# Finding a crystal of a chosen electron affinity among films that contain nickel

Sought: which of 15 films that contain nickel has an electron affinity of 6.268 eV, within 0.100 eV. The electron affinity is calculated with PBE in VASP 6.6.1, one candidate at a time.

Earlier calculations give the following values of mean nearest-neighbour distance for the candidates.

```
candidate          crystal structure                     film  mean nearest-neighbour distance (Å)
NiWO4(001)                      P2/c                    5.0 Å                               1.8171
TiNiO3(0001)                     R-3                   13.8 Å                               1.8938
SrNi2As2(101)                 I4/mmm                    3.9 Å                               2.4333
LuY2Ni3Sb3(11-20)               P3m1                    9.0 Å                               2.6276
SrTiNi2Sb2(11-20)                R3m                    8.6 Å                               2.5130
Zn2NiO3(110)                       –  10 Å, Ni at the surface                               1.9256
LiNiO2(100)                     C2/m                    9.6 Å                               1.9161
ZrHfNi2Sn2(11-20)                R3m                    4.3 Å                               2.4954
NiSnAs2(11-20)                   R3m                    6.0 Å                               2.3611
TiNiSi(110)             half-Heusler                    7.9 Å                               2.3389
NiPt3S4(110)                    Pmmm                    9.0 Å                               2.2358
HfNiSn(110)             half-Heusler                    4.3 Å                               2.4949
MgNiO2(10-10)                   R-3m                    3.5 Å                               1.9909
LiNiIO6(11-20)                  P312                    9.9 Å                               1.8769
NiAs2O6(11-20)                 P-31m                    7.3 Å                               1.8204
```

Earlier results for films that contain nickel show that those with a larger mean nearest-neighbour distance mostly have a smaller electron affinity. This was used to guide the choice. A first calculation, for SrTiNi2Sb2(11-20), gives 3.548 eV. Since the last value falls short of the target, a candidate with a smaller mean nearest-neighbour distance is chosen. LiNiIO6(11-20) (1.8769 Å) gives 7.277 eV. A linear estimate from the last two results places the target near a mean nearest-neighbour distance of 2.0490 Å. The closest remaining candidate, MgNiO2(10-10) at 1.9909 Å, gives 4.313 eV. The last two results, joined by a straight line, point to a mean nearest-neighbour distance of about 1.9157 Å. Nearest among those left is LiNiO2(100) (1.9161 Å), which gives 6.327 eV. With this, a crystal matching the target of 6.268 eV is identified. The search ends here.